This section concerns the share of Si replaced by Ge needed for the lattice parameter a of CoSi2 (fluorite) to reach 5.37 Å, within a tolerance of 0.01 Å. I ran PBEsol calculations in Quantum ESPRESSO 7.5 at successive settings. Calculations can be carried out only at the following settings: 0, 6.25, 12.5 and 25 %.

I started the search at 0 %, which gave 5.31 Å.

My first run, at an end of the range of settings, fell short of the target. With every remaining setting on one side of it, I continued with 12.5 % and obtained 5.34 Å.

From a linear estimate through the last two points, the target should lie at roughly 25.0 %. I chose 25 % as the nearest available setting, which gave 5.37 Å.

This is close enough to 5.37 Å to fall within the tolerance, so no further runs were needed.